Calculations with PBE+D3(BJ) in VASP 6.6.1 are used to locate the strain along [010] under uniaxial stress at which BiSb3Te4Se2 (Cm) has a volume per atom of 30.237 Å³, within 0.010 Å³. Calculations are available only at 0, +0.75, +1.5 and +2.25 %.

Beginning at 0 %, the calculation returns 30.157 Å³.

It is known that stretching a crystal usually gives it more volume. Given a result that is too low, the search continued with +0.75 %, which gave 30.232 Å³. With this result inside the tolerance, the search is complete.